This section looks for the strain along [100] under uniaxial stress that brings the transverse strain of ZrSi2O6 (C2) to -0.3 % within 0.1 %. Each run is a PET-OMAD-S calculation in UPET. The available settings are -2, -1, +1 and +2 %. Nothing in between can be computed.

We start at -1 % and get 0.2 %.

We know that a crystal that is stretched in one direction usually shrinks across it. With the current value too high, that points towards +1 %, and the run there gives -0.3 %.

This is within the tolerance of the target, so the search stops here.